I ran rev-vdW-DF2 in CP2K to find the biaxial strain in the (001) plane at which Rb2PdF6 (Fm-3m) reaches a band gap of 2.153 eV. The tolerance was 0.007 eV. At the moment the only settings I can compute are -3, -2, -1 and 0 %.

I started at -3 %. That gives 2.058 eV. Since the first run already used a setting at the end of the range, there was nowhere to go but back. Its value had been too low. I moved to -1 %. That run gives 2.152 eV. That result meets the target within the tolerance. No further runs are needed.